At which biaxial strain in the (001) plane does the density of Co3O4 (Fd-3m) come to 6.213 g/cm³, to within 0.010 g/cm³? Calculations with PBE in VASP are used to find out. Calculations are available only at the following settings: -4.5, -3, -1.5 and 0 %.

Run 1 at 0 % gives 6.032 g/cm³. The current result is too low. Since stretching a crystal usually lowers its density, the next run uses −1.5 %, on the side this indicates. It gives 6.119 g/cm³.

A straight line through the last two runs reaches the target at about −3.1 %. The nearest available setting is −3 %, which gives 6.209 g/cm³. The result is within the tolerance, so no further runs are needed. Total: three runs.